Which of the crystals that contain palladium has the wanted Debye temperature

Which of 8 crystals that contain palladium has a Debye temperature of 229 K, within 8 K? To find out, I calculated the Debye temperature for one candidate at a time. I used SevenNet-l3i5 in SevenNet 0.13.0. The table below lists the volume per atom of each candidate. These values come from earlier calculations.

<table>
<tr><th>candidate</th><th>structure</th><th>volume per atom (Å³)</th></tr>
<tr><td>LiPd</td><td>R-3m</td><td>14.22</td></tr>
<tr><td>Ni3PdSi4</td><td>Pmc2_1</td><td>12.96</td></tr>
<tr><td>Co6NiPd</td><td>Pmm2</td><td>11.52</td></tr>
<tr><td>PdPtTe4</td><td>P2_1/c</td><td>25.14</td></tr>
<tr><td>TiV3CoPd3Si4</td><td>Pm</td><td>13.87</td></tr>
<tr><td>Ni2Pd</td><td>Immm</td><td>12.53</td></tr>
<tr><td>FeCoNiPd</td><td>P2/m</td><td>12.34</td></tr>
<tr><td>PdPtSi</td><td>Pm</td><td>14.66</td></tr>
</table>

Earlier results for crystals that contain palladium show a trend. Those with a larger volume per atom mostly have a lower Debye temperature. We use this to guide the choice.

The first candidate is FeCoNiPd. Its Debye temperature comes out as 383 K. This is too high. The next choice is PdPtSi, which has a larger volume per atom of 14.66 Å³. Its result is 203 K. From the last two results, a straight line points to a volume per atom near 14.32 Å³. Among those left, LiPd has the closest value, 14.22 Å³. The calculation gives 288 K. After three runs, no matching crystal was found. The search rule and the earlier results set the expected volume per atom between 14.22 Å³ and 14.66 Å³. However, no untried candidate has a volume per atom in this interval. The nearest result belongs to PdPtSi, with a value of 203 K.